Target for this series: a uniaxial stress of -2.889 GPa for YZnIn (Imma), within 0.300 GPa, by adjusting the strain along [010] under uniaxial stress. Calculations are done with revPBE in SIESTA. The accessible settings are limited to -3, -1.5, +1.5 and +3 %, and the answer is therefore confined to these values.

A first calculation was made at +1.5 %. It gave 1.335 GPa.

Since the value so far is too high and more stretching needs more tensile stress, the search continued with -3 %. This run gave -2.991 GPa.

The result agrees with the target of -2.889 GPa within the tolerance, so no further runs are needed. The search took two runs.

Interpolating between the runs, exactly -2.889 GPa would be reached at about -2.89 %.